Which of the crystals of two elements has the wanted density

Which of 9 crystals of two elements has a density of 8.3 g/cm³, within 0.6 g/cm³? We calculate the density one candidate at a time with r2SCAN in the unnamed code.

Each candidate's mean atomic mass is given here:

```json
[
  {"candidate": "CuPt7", "structure": "Fm-3m", "mean atomic mass (u)": 179},
  {"candidate": "SnO2", "structure": "Fd-3m", "mean atomic mass (u)": 50},
  {"candidate": "Cs2O", "structure": "Pnma", "mean atomic mass (u)": 94},
  {"candidate": "Cu2Ge", "structure": "P-62m", "mean atomic mass (u)": 67},
  {"candidate": "VIr3", "structure": "I4/mmm", "mean atomic mass (u)": 157},
  {"candidate": "TiW7", "structure": "Im-3m", "mean atomic mass (u)": 167},
  {"candidate": "Nb2O5", "structure": "Pmmn", "mean atomic mass (u)": 38},
  {"candidate": "MnFe7", "structure": "Fm-3m", "mean atomic mass (u)": 56},
  {"candidate": "InP3", "structure": "R-3m", "mean atomic mass (u)": 52}
]
```

We use a trend from earlier results for crystals of two elements: where the mean atomic mass is higher, the density is mostly higher.

The first candidate is Nb2O5. Its density comes out as 4.5 g/cm³. Too low. Next is Cu2Ge, whose mean atomic mass is higher, at 67 u. The result is 8.4 g/cm³. This crystal fits, and the search is done after two runs.